Sought here is a crystal among 12 crystals that contain caesium with an elastic constant C11 of 19.2 GPa, within 3.0 GPa. Values come from PBEsol in VASP 6.6.1, one candidate at a time.

Each candidate's volume per atom, known from earlier calculations, is shown in the table.

| candidate | volume per atom (Å³) |
|---|---|
| Cs2AlCuCl6 (P-3m1) | 26.1 |
| Cs2YAgF6 (Fm-3m) | 19.2 |
| Cs2AgAsCl6 (Fm-3m) | 27.2 |
| CsKSe (half-Heusler) | 43.0 |
| CsNO3 (R3m) | 20.5 |
| Cs2PtGe2 (P-3m1) | 44.4 |
| CsKTe (half-Heusler) | 51.3 |
| CsPbF3 (cubic perovskite) | 22.3 |
| CsLaTa2O6 (Fm-3m) | 13.4 |
| CsCdCO3F (P-6m2) | 15.6 |
| Cs2IF (P4/mbm) | 39.4 |
| Cs2BrCl (Heusler) | 36.2 |

The choice is guided by earlier results for crystals that contain caesium: where the volume per atom is larger, the elastic constant C11 is mostly lower.

With Cs2AlCuCl6 as the starting point, the result is 30.1 GPa.

Since the result exceeds the target, Cs2AgAsCl6 follows, with a larger volume per atom of 27.2 Å³, and yields 53.2 GPa.

The result for Cs2AgAsCl6 moved away from the target, against the rule of thumb, so volume per atom is not all that counts. The search goes on. With the value too high, Cs2BrCl is tried next for its larger volume per atom of 36.2 Å³. Result: 33.7 GPa.

Drawing a straight line through the last two points suggests a volume per atom of roughly 42.9 Å³, so CsKSe (43.0 Å³) is next. It gives 25.8 GPa.

Linear estimate: a volume per atom near 48.7 Å³. The closest remaining candidate is CsKTe at 51.3 Å³, which yields 20.3 GPa.

That matches the target of 19.2 GPa, so this is the crystal the search was looking for. Total: five runs.